### Pressure as a handle on the maximum zone-centre phonon frequency without LO shift of KI (rock salt)

Task: find the pressure at which the maximum zone-centre phonon frequency without LO shift of KI (rock salt) reaches 151 cm⁻¹, within 3 cm⁻¹. Each trial is a PET-OMAD-S calculation in UPET 0.3.1. The settings that can be run are 0, 1, 2, 3 and 4 GPa, and nothing in between.

Starting at 0 GPa, the result is 93 cm⁻¹.
Since the starting setting was an extreme one and its result came out too low, the search can only move in one direction. Trying 1 GPa gives 112 cm⁻¹.
Drawing a straight line through the last two results gives an estimate of about 3.1 GPa. We run at 3 GPa, the nearest available setting, and get 140 cm⁻¹.
The last two runs, joined by a straight line, point to about 3.8 GPa. At 4 GPa, the nearest setting available, the result is 150 cm⁻¹.
This result lies within the tolerance, and the search ends here.